I look for the strain along [010] under uniaxial stress that gives AlGaIn2SbAs3 (Pmm2) a volume per atom of 26.57 Å³, within 0.02 Å³. Method: PBEsol, run in VASP 6.6.1. I have no settings other than -2, -1, 0, +1 and +2 % to work with.

I start at +2 %. It gives 27.05 Å³.

The value so far is too high. Since stretching a crystal usually gives it more volume, I moved to 0 %, which gave 26.81 Å³.

Drawing a straight line through the last two results, I expect the target at about -2.0 %. At -2 %, the nearest setting, the result is 26.56 Å³.

That meets the target of 26.57 Å³, and I end the search.

Below are all runs, in the order in which I ran them.

```
strain (%)  volume per atom (Å³)
2                          27.05
0                          26.81
-2                         26.56
```